# Which biaxial strain in the (010) plane gives the target density in TiVSi4 (Amm2)

The question is what biaxial strain in the (010) plane brings the density of TiVSi4 (Amm2) to 4.264 g/cm³, give or take 0.010 g/cm³. It is settled by PBEsol calculations in VASP 6.6.1. No setting other than -2.4, -1.2, 0, +1.2 and +2.4 % can be run.

The search begins at 0 %, which gives 4.392 g/cm³. The value so far is too high. Since stretching a crystal usually lowers its density, the next setting is +2.4 %, on the side this points to. It gives 4.263 g/cm³. That is within the tolerance, so the search ends here. Interpolated between runs, the value would be exactly 4.264 g/cm³ at about +2.38 %.